The task was to determine the biaxial strain in the (001) plane that brings the mean nearest-neighbour distance of Ba2ScTaO6 (P4/mmm) to 2.1797 Å within 0.0020 Å. I used PET-OMat-S in UPET for this. The calculations can only be carried out at -3.6, -2.4, -1.2 and 0 %, so the answer is limited to these settings.

The calculation at 0 %, the first of the series, gave 2.1905 Å. It is known that stretching a crystal usually moves its atoms apart. As the value was too high, the next run used −1.2 %, and the result was 2.1795 Å. With this result the target is met within the tolerance, after two runs. If one interpolates between the runs, a value of exactly 2.1797 Å corresponds to about −1.18 %.